### Selecting one of the crystals that contain zirconium by its minimum direct gap

Among 9 crystals that contain zirconium, we seek one whose minimum direct gap is 1.59 eV, to within 0.09 eV. Each candidate is calculated in turn with LDA (VWN), using FLEUR. It should be mentioned that the crystal structures had been relaxed with LDA before these values were calculated. The mean atomic mass of each candidate is already known and is listed below.

```
candidate   structure  mean atomic mass (u)
BaNaZrTaO6      F-43m                    53
BaSrZr2O6        Amm2                    50
BaZr2PbO6        Amm2                    62
ZrO2         fluorite                    41
CaZrO3           P3m1                    36
ZrO2         P4_2/nmc                    41
BaNaZrNbO6      F-43m                    44
BaNaZrBiO6      F-43m                    56
ZrHf2TiS8       P-42m                    63
```

The choice is guided by a tendency seen in earlier results for crystals that contain zirconium: a higher mean atomic mass mostly goes with a smaller minimum direct gap. The first candidate is BaSrZr2O6. Its minimum direct gap comes out as 3.47 eV. This is too high, so a crystal with a higher mean atomic mass is taken next: ZrHf2TiS8, with a mean atomic mass of 63 u. It gives 0.53 eV. Assuming a straight-line relation between the last two results, we arrive at a mean atomic mass of about 58 u. Taking BaNaZrBiO6, at 56 u the nearest remaining, we find 1.61 eV. The value is within the tolerance of the target, and this crystal is the one sought.